For NaHg2 (P6/mmm), the biaxial strain in the (0001) plane is sought at which the mean nearest-neighbour distance equals 3.1025 Å to within 0.0020 Å. The runs were made in UPET with PET-OMat-S. The choice of setting is confined to -1, 0, +1 and +2 %, as runs cannot be performed anywhere else.

A first run was made at 0 %, giving 3.1189 Å.

The value obtained so far is too high. Since stretching a crystal usually moves its atoms apart, the next run is made with -1 %, which gives 3.1035 Å.

The result lies within the tolerance of the target, and no further runs are made. In total, two runs were required.